For SiC (wurtzite), we search for the strain along [0001] under uniaxial stress that brings the transverse strain to 0.315 %, allowing a deviation of 0.030 %. All runs use WC in ABINIT. Only the following settings are available for runs: -3, -1.5, +1.5 and +3 %.

We begin at +3 % and obtain −0.232 %. Here a crystal that is stretched in one direction usually shrinks across it. With the value so far too low, that places the next run at +1.5 %, and the result there is −0.124 %. The linear estimate from the last two runs is about −4.6 %. The nearest setting we can use is −3 %, and it yields 0.314 %. That is within the tolerance, and the search is complete.